## Finding the pressure that gives KCrF3 (cubic perovskite) a target volume per atom

The task is to find the pressure at which KCrF3 (cubic perovskite) has a volume per atom of 13.7 Å³, within 0.1 Å³. Calculations with PBEsol in GPAW provide the answer. You can run the calculation only at 0, 2, 4, 6 and 8 GPa.

The first run, at 0 GPa, gives 14.0 Å³. The current value is too high. From physics we know that pressure lowers the volume per atom, so 2 GPa is the sensible next choice. It yields 13.7 Å³. This lies within the tolerance, so the search stops.